Which of these 9 point defects in crystals that contain selenium has a change in volume per atom of 0.69 %? We accept anything within 0.10 % and check candidates one by one with r2SCAN+D3(BJ) calculations in GPAW 26.7.0.

From earlier calculations, we already know the distance to the site's neighbours of each candidate:

| candidate | crystal structure | defect | mean distance to neighbours (Å) |
|---|---|---|---|
| WMoSe2S2 | Pm | 25% P | 2.402 |
| HfSe2 | CdI2 type | 11.1% Ga | 2.620 |
| In2TeSe | P6_3mc | Sn-doped, cell of 32 atoms | 2.778 |
| Ta2Se | P4/nmm | Hf-doped, cell of 24 atoms | 2.820 |
| W2Te3Se | Pm | 25% Nb | 2.829 |
| TaSe2 | P6_3/mmc | 25% V | 2.522 |
| W2TeSeS2 | P3m1 | Mo-doped, cell of 24 atoms | 2.555 |
| PtTeSe | P3m1 | Al-doped, cell of 27 atoms | 2.619 |
| W3MoSeS7 | P3m1 | 14.3% Sb | 2.874 |

For point defects in crystals that contain selenium, earlier results suggest that a larger distance to the site's neighbours mostly goes with a larger change in volume per atom. That tells us which candidate to try.

1. Starting with WMoSe2S2 with 25% P, the change in volume per atom is -0.42 %.
2. This is below the target. The next crystal is TaSe2 with 25% V, whose distance to the site's neighbours of 2.522 Å is larger. It gives -1.62 %.
3. With TaSe2 with 25% V we actually got further from the target, which the rule of thumb didn't predict. Clearly the distance to the site's neighbours doesn't decide everything. As the result falls short of the target, Hf-doped Ta2Se, with a larger distance to the site's neighbours of 2.820 Å, is calculated next and gives 0.64 %.

This is the one, so we stop the search here.